This section describes a search for the pressure that brings the lattice parameter a of Zr3Al (Cu3Au type) to 4.240 Å, within a tolerance of 0.004 Å. All runs used LDA in CP2K 2026.2. The setting can take only the values 0, 2, 4, 6 and 8 GPa, and no other values were available for the calculations.

At 0 GPa, the first calculation yields 4.288 Å. Our value is too high. We know that pressure usually shortens the lattice parameters, so the next setting to try is 2 GPa, and it yields 4.264 Å. The linear estimate based on the last two runs is about 4.0 GPa. At 4 GPa, the nearest setting available, the result is 4.241 Å. This value is close enough to the target of 4.240 Å, and no further runs are needed.